Search over the biaxial strain in the (0001) plane for ZrIN (R-3m), target volume per atom 20.32 Å³, tolerance 0.02 Å³. Method PBE+D3(BJ), program VASP. Only the following settings are open for runs: -1.5, -1, -0.5 and 0 %.

Initial setting −1.5 %. Result: 20.18 Å³. With the value too low, −0.5 % is taken next, since stretching a crystal usually gives it more volume. Obtained: 20.48 Å³.

The last two runs, joined by a straight line, put the target near −1.03 %. At −1 %, the nearest setting, the result is 20.33 Å³. That meets the target 20.32 Å³ within tolerance. Search stopped after three runs.

Runs, in chronological order:

```
strain (%)  volume per atom (Å³)
−1.5                       20.18
−0.5                       20.48
−1                         20.33
```